Using the unnamed code with rVV10, I determine which of 9 crystals of space group P-3m1 has a bulk modulus of 40 GPa, to within 1 GPa, by calculating one candidate after another. For each candidate the volume per atom is available from earlier calculations and is listed here.

<table>
<tr><th>candidate</th><th>volume per atom (Å³)</th></tr>
<tr><td>Sc2Ge2Se5</td><td>24.379</td></tr>
<tr><td>TaWTe4</td><td>27.448</td></tr>
<tr><td>SnPb2I6</td><td>42.210</td></tr>
<tr><td>PtSnS4</td><td>21.329</td></tr>
<tr><td>Ge2Sb2Te5</td><td>31.596</td></tr>
<tr><td>Hf3MoS8</td><td>21.614</td></tr>
<tr><td>NiH2O2</td><td>7.894</td></tr>
<tr><td>Si2SeS3</td><td>19.611</td></tr>
<tr><td>ZrSn3S8</td><td>23.454</td></tr>
</table>

For crystals of space group P-3m1, earlier results show the volume per atom and the bulk modulus mostly moving in opposite directions: a larger volume per atom, a lower bulk modulus. I choose the candidates with this in mind.

I begin with Ge2Sb2Te5 and obtain a bulk modulus of 38 GPa. Too low. The next candidate has a smaller volume per atom: TaWTe4 (27.448 Å³). The result is 39 GPa. This crystal is the one I was looking for, so the search ends here.